**Determination of the thickness of a film with (10-10) faces that gives ZnTe (wurtzite) a specified band gap**

The objective is a band gap of 1.477 eV for ZnTe (wurtzite), to within 0.030 eV, by adjusting the thickness of a film with (10-10) faces. Each run is a PBE calculation in GPAW 26.7.0. Only the following settings can be evaluated: 3.8, 7.5, 11.3 and 15.1 Å.

An initial run is made at 7.5 Å and gives 1.751 eV. The result lies above the target. To establish the direction, a second run is carried out at 11.3 Å, which yields 1.595 eV. As the last step was in the right direction but too small, the setting is advanced to 15.1 Å. The result is 1.485 eV. This satisfies the tolerance, and the search is concluded.